Locating a prescribed volume per atom among crystals that contain iron

We seek, among 16 crystals that contain iron, one whose volume per atom is 13.29 Å³ within 0.30 Å³, calculating the volume per atom of one candidate at a time with PBE in VASP.

The mean atomic mass of each candidate is already known:

\begin{tabular}{lr}
\hline
candidate & mean atomic mass (u) \\
\hline
Pr5Ga3Fe2 (Cmcm) & 102.54 \\
Fe3Co2Rh (Pmma) & 64.72 \\
FeBiP (P2\_1/c) & 98.60 \\
ZrFe4Si2 (P4\_2/mnm) & 52.97 \\
FePt3B2 (Fmm2) & 110.45 \\
PrTmFe4Co13 (R3m) & 68.39 \\
YHfFe2Co2 (Imm2) & 82.83 \\
Fe3Sn (P6\_3/mmc) & 71.56 \\
ZnFe6HgC2 (Fm-3m) & 62.51 \\
NdFe10Re2 (Immm) & 82.70 \\
Fe2Ni (cubic Laves) & 56.79 \\
Fe2Co2SbAs (F-43m) & 71.04 \\
GeFe2O4 (spinel) & 35.47 \\
Fe7AsP6 (Cmc2\_1) & 46.55 \\
Mn4Fe8SiGe3 (R-3m) & 57.03 \\
Pr3Fe4RhB2 (P4/mbm) & 77.06 \\
\hline
\end{tabular}

Earlier results for crystals that contain iron show that those with a higher mean atomic mass mostly have a larger volume per atom. This guides the choice among the candidates. First, ZrFe4Si2. Result: 12.68 Å³. The result falls short of the target. Next: Fe2Ni, whose mean atomic mass is higher (56.79 u). Result: 11.71 Å³. The result for Fe2Ni moved away from the target, against the rule of thumb. So mean atomic mass is not all that counts. The search continues. Since the last result is too low, the next candidate has a higher mean atomic mass: Fe3Co2Rh, at 64.72 u, giving 12.22 Å³. A straight line through the last two results puts the target at a mean atomic mass of about 81.36 u. Nearest among those left: NdFe10Re2 (82.70 u), which gives 13.39 Å³. This crystal is the one sought, and the search ends.